For AlIn2AsP2 (Cm), we look for the strain along [010] under uniaxial stress at which the mean nearest-neighbour distance comes to 2.4332 Å within 0.0005 Å. All runs use PET-MAD-S 1.6+D3(BJ) and are done in UPET. Runs can be done at -2, -1, 0, +1 and +2 %, but not at any setting in between or beyond.

Our starting point is 0 %, which gives 2.4373 Å. So far the value is too high. Since stretching a crystal usually moves its atoms apart, the next setting to try is −2 %, which gives 2.4318 Å. Since the results at −2 % and 0 % bracket the target, we try −1 %, which lies between them, and get 2.4344 Å. None of the available settings works. The target of 2.4332 Å falls between the results for the neighbours −2 % and −1 %, and both miss by more than the tolerance. Of the two, −1 % comes closest with 2.4344 Å. A straight line between the results suggests about −1.5 %.